### Finding the strain along [001] under uniaxial stress that gives NiSe (P4_2/mmc) a chosen uniaxial stress

The question is at which strain along [001] under uniaxial stress the uniaxial stress of NiSe (P4_2/mmc) reaches -1.84 GPa, within 0.40 GPa. Calculations with r2SCAN in the unnamed code answer it. The calculations cover only the settings -3, -1.5, +1.5 and +3 %.

The first run, at -3 %, gives -3.93 GPa. The next run uses -1.5 % and gives -2.02 GPa. This choice follows from the last result, which was too low, and from the fact that more stretching needs more tensile stress. That is within the tolerance, so no further run is needed.